## Finding the share of Te replaced by S that gives Bi2Sb2Te5Se (single layer) the lattice parameter b we want

This example shows how to search for the share of Te replaced by S that brings the lattice parameter b of Bi2Sb2Te5Se (single layer) to 6.95 Å, within 0.03 Å. Each run is a PBE calculation in GPAW. Runs are possible at 0, 20, 60, 80 and 100 %, and at no other settings in between or beyond these.

Our first calculation is at 20 %. The result is 7.39 Å.

We are above the target, and we cannot tell from one result which way to go. A run at 0 % gives 7.48 Å.

The last step went the wrong way, so we try 80 %, on the other side. It gives 7.06 Å.

That step was in the right direction but fell short, so we continue to 100 %, which gives 6.94 Å.

This lies within the tolerance, so the search is finished after four runs.

The runs discussed above are collected in the table below, in the order in which they were carried out.

| share replaced (%) | b (Å) |
|---|---|
| 20 | 7.39 |
| 0 | 7.48 |
| 80 | 7.06 |
| 100 | 6.94 |